Determining the biaxial strain in the (11-20) plane that yields a target minimum direct gap in GeSiC2 (R3m)

Calculations with HSE06@PBE in GPAW 26.7.0 are used to find the biaxial strain in the (11-20) plane at which the minimum direct gap of GeSiC2 (R3m) matches 2.814 eV, with a tolerance of 0.007 eV. The calculations were performed on crystal structures that had first been relaxed with PBEsol. Runs were possible at -3.6, -2.4, -1.2 and 0 % only, and the discussion below is confined to these settings.

At 0 %, the initial calculation yields a value of 2.912 eV. With the initial run placed at the end of the range and its result lying above the target, every remaining candidate setting lies on a single side. Of these, -1.2 % is taken next, and it gives 2.863 eV. From the last two runs, a linear estimate gives about -2.4 %. Of the available settings, -2.4 % lies closest, and it yields 2.816 eV. This lies within the tolerance, and the search therefore ends after three runs.